The search covers 13 crystals that contain gold. Sought: a mean nearest-neighbour distance of 2.650 Å within 0.030 Å, calculated with r2SCAN in VASP, one candidate per run. Each candidate's mean atomic mass is already available:

```
candidate       structure  mean atomic mass (u)
MgAuSn       half-Heusler                 113.3
InAg7AuSn              Pm                 118.6
CrAuO2               R-3m                  70.2
Ca2AuN            Heusler                  72.8
CuAgAu4Sn6             R3                 139.3
Cu3AuPd2Sn6            R3                 109.4
AuSb2                Pa-3                 146.8
Cu3Au3Sn2            Amm2                 127.4
RbSrAu10           P6/mmm                 178.6
La2CuAu            P4/mmm                 134.6
LaAuO2               Pnnm                  92.0
InAuSe2              P3m1                 117.4
GaAuBrN               R3m                  90.2
```

Guide for the search: in crystals that contain gold, earlier results pair a higher mean atomic mass mostly with a larger mean nearest-neighbour distance. For AuSb2, calculated first, the result is 2.794 Å. Since the value is above the target, La2CuAu follows, with its lower mean atomic mass of 134.6 u. It gives 3.195 Å. Contrary to the expected trend, La2CuAu ends up further from the target. The mean atomic mass does not account for everything. Since the value is above the target, GaAuBrN follows, with its lower mean atomic mass of 90.2 u. It gives 2.354 Å. Straight-line estimate: mean atomic mass 105.8 u. Next: Cu3AuPd2Sn6, at 109.4 u. Result 2.639 Å. This crystal is the one sought. Search complete.